### Tuning the minimum direct gap of Cs2Pb2Br5Cl (Fmm2) by biaxial strain in the (010) plane

The aim is to find the biaxial strain in the (010) plane at which Cs2Pb2Br5Cl (Fmm2) has a minimum direct gap of 2.957 eV, within 0.010 eV. Method: PBE0@PBE in GPAW. All geometries come from an earlier relaxation with PBEsol. The search is limited to -2.4, -1.6, -0.8 and 0 %, as runs at other settings are not possible.

Starting at −2.4 % gives 2.871 eV. Starting at the extreme setting left a value that is too low. Every remaining setting lies on one side. The next run uses −1.6 % and gives 2.928 eV. The direction holds, so the next run continues to 0 %. It gives 3.029 eV. The last two results, joined by a straight line, hit the target at about −1.14 %. A run at −0.8 %, the nearest setting, gives 2.981 eV. Between −1.6 % and −0.8 % the result crosses 2.957 eV, yet neither setting lands within the tolerance. No setting in between is available. The nearest result is 2.981 eV, from −0.8 %. Interpolating linearly gives about −1.16 %.

All runs described above are collected here in the order of execution.

```
strain (%)  minimum direct gap (eV)
−2.4                          2.871
−1.6                          2.928
0                             3.029
−0.8                          2.981
```